This section describes a search over 11 crystals that contain iridium. The target is a density of 7.24 g/cm³, with a tolerance of 0.30 g/cm³, and each density is computed with vdW-DF-cx in SIESTA, one candidate at a time.

The mean atomic mass is known beforehand for all candidates and is given in the following table.

| candidate | mean atomic mass (u) |
|---|---|
| IrPb (NiAs type) | 199.71 |
| InCuAgIr (Pmmm) | 119.61 |
| NiIrMo6 (Pm-3) | 103.33 |
| MgIr2Ge (Heusler) | 120.34 |
| Co7Ir (Fmmm) | 75.59 |
| Al3Ir (R-3m) | 68.29 |
| NiIrGe2 (P2_1/m) | 99.04 |
| Li2IrO3 (C2/m) | 42.35 |
| NbPtIrMo5 (Pmm2) | 119.99 |
| Co2AgIr (P4/mmm) | 104.49 |
| RhIr (P4/mmm) | 147.56 |

To choose among the candidates, we relied on a trend seen in earlier results for crystals that contain iridium: a higher mean atomic mass mostly comes with a higher density.

We start with NiIrMo6, which gives 11.61 g/cm³. Too high, so we move to a lower mean atomic mass. The candidate Li2IrO3 has 42.35 u and gives 5.45 g/cm³. The next candidate is chosen with a straight line through the last two results, which meets the target at a mean atomic mass of about 60.07 u. This is closest to Al3Ir (68.29 u), which gives 7.40 g/cm³. This is within the tolerance of the target value, so this crystal is the one we wanted and no further candidates need to be checked.